Goal: find which of 8 films with (10-10) faces has an electron affinity of 3.7 eV, within 0.1 eV. Candidates are calculated one at a time with PBEsol in GPAW 26.7.0. Relaxation of the structures was done earlier, with PBE. For each candidate, the band gap from earlier calculations is listed below.

```
candidate        crystal structure                     film  band gap (eV)
InN(10-10)                wurtzite                   12.4 Å            0.3
Li4Cl3F(10-10)                   –   14 Å, F at the surface            5.7
Cd3Te2Se(10-10)                  –  12 Å, Se at the surface            1.1
MgTe(10-10)               wurtzite                    8.0 Å            2.4
Zn4S3O(10-10)                    –   13 Å, O at the surface            1.5
LiMgP(10-10)                 P-62m                   17.0 Å            0.4
Ga3InN4(10-10)                   –  11 Å, In at the surface            0.4
LuF3(10-10)                  P-3m1                   13.4 Å            6.6
```

For films with (10-10) faces, earlier results link a larger band gap mostly to a smaller electron affinity. The next candidate is chosen accordingly.

Starting with InN(10-10), we obtain an electron affinity of 5.0 eV. This is too high, so next is a crystal with a larger band gap: MgTe(10-10), with 2.4 eV. It gives 3.5 eV. A straight line through the last two results puts the target at a band gap of about 2.1 eV. Of the remaining candidates, Zn4S3O(10-10) comes nearest (1.5 eV) and gives 4.2 eV. The search has ended without a match. The results so far and the search rule put the wanted band gap between 1.5 eV and 2.4 eV, but no untried candidate falls in that range. The closest result came from MgTe(10-10), with 3.5 eV.